## GaAs (zinc blende): setting the volume per atom with the biaxial strain in the (001) plane

At what biaxial strain in the (001) plane does the volume per atom of GaAs (zinc blende) come to 24.286 Å³, within 0.050 Å³? Calculations with PBE in GPAW answer this. The available settings are limited to -2, -1, 0, +1 and +2 %.

The first run, at 0 %, gives 23.986 Å³. Our current value is too low, and stretching a crystal usually gives it more volume. The search therefore moves to +1 %, which gives 24.259 Å³. This lies within the tolerance around the target of 24.286 Å³, and the search stops after two runs.